We seek the biaxial strain in the (100) plane at which NbW2Mo2Si10 (Fmmm) has a volume per atom of 13.9 Å³. A deviation of 0.1 Å³ is accepted. The volume per atom is calculated with PET-OMAD-S, using UPET 0.3.1. Calculations are available only at the following settings: -0.8, 0, +0.8 and +1.6 %.

The search starts at 0 %, which gives 13.5 Å³.

So far the result is too low. It is known that stretching a crystal usually gives it more volume. The search therefore moves to +1.6 %. The value there is 13.9 Å³. The result is close enough to 13.9 Å³. The search is complete after two runs.